## Picking a crystal by minimum direct gap from crystals of space group Pm

Aim: find which of 14 crystals of space group Pm reaches a minimum direct gap of 1.5 eV, give or take 0.1 eV. Method LDA, program VASP, one crystal at a time.

I collect the formation energy of each candidate from earlier calculations in the table below.

| candidate | formation energy (eV/atom) |
|---|---|
| BaSrTe2O6 | −2.243 |
| BaCaHf2O6 | −3.734 |
| HfSi2N4 | −1.424 |
| Al2InBAs4 | −0.148 |
| BaCaZr2O6 | −3.631 |
| ScAlGa2N4 | −1.269 |
| BaCaTi2O6 | −3.518 |
| Si5GeN8 | −1.278 |
| Hf3Ge3N8 | −0.990 |
| Al7GaAs8 | −0.448 |
| Ta2VSbO10 | −2.618 |
| MgZn2CdO4 | −1.891 |
| Al2In2As3P | −0.347 |
| SiGe | 0.019 |

Earlier results for crystals of space group Pm show that those with a higher formation energy mostly have a smaller minimum direct gap. I use this to choose the next candidate.

The first crystal I calculate is Al7GaAs8, with a minimum direct gap of 1.3 eV. The result is too low. Next is Hf3Ge3N8, with a formation energy of −0.990 eV/atom, which is lower. It gives 1.6 eV. This crystal meets the target of 1.5 eV, and the search is over.